Locating the biaxial strain in the (0001) plane at which AlGaIn2O6 (P-6m2) attains a required band gap

Using Quantum ESPRESSO with PBE, we determined which biaxial strain in the (0001) plane brings the band gap of AlGaIn2O6 (P-6m2) to 1.70 eV, allowing a deviation of 0.01 eV. Runs are available at -2.25, -1.5, -0.75 and 0 % and at no other settings.

Starting at 0 %, we obtain 1.64 eV. Since the first run was made at an extreme setting and the value obtained was too low, the remaining settings all lie on one side. Of these, -0.75 % is the next, and it gives 1.70 eV. This lies within the tolerance, and the search ends here.